The question here is which of 13 crystals that contain selenium has a density of states near the Fermi level of 0.612 states/eV per atom, to within 0.020 states/eV per atom. I calculated the density of states near the Fermi level of the candidates one after another with SCAN, using GPAW. All calculations start from structures that I relaxed previously with PBEsol. The candidates and their known mean atomic masses are shown in the table below.

| candidate | structure | mean atomic mass (u) |
|---|---|---|
| KCu2Se2 | I4/mmm | 64.8 |
| InAuSe2 | P3m1 | 117.4 |
| Cu3Se2 | P4mm | 69.7 |
| GaTlTeSe | P4mm | 120.2 |
| LaSe | rock salt | 108.9 |
| HgPbTeSe | R3m | 153.6 |
| TlCu4Se3 | P4/mmm | 86.9 |
| Ni2SeS | P-6m2 | 57.1 |
| Au3Se2 | P4mm | 149.8 |
| ScSe | rock salt | 62.0 |
| ZnGeSe2 | R-3m | 74.0 |
| GaAuSe2 | P3m1 | 106.2 |
| Cu4TeSeS2 | P3m1 | 65.6 |

Among crystals that contain selenium, a higher mean atomic mass has in earlier calculations mostly gone together with a lower density of states near the Fermi level, and I relied on this to choose the next candidate.

My first calculation was for ScSe, giving 0.565 states/eV per atom. With the result too low, I selected Ni2SeS, which has a lower mean atomic mass of 57.1 u. It yielded 0.599 states/eV per atom. With this result inside the tolerance, I identified this crystal as the one sought.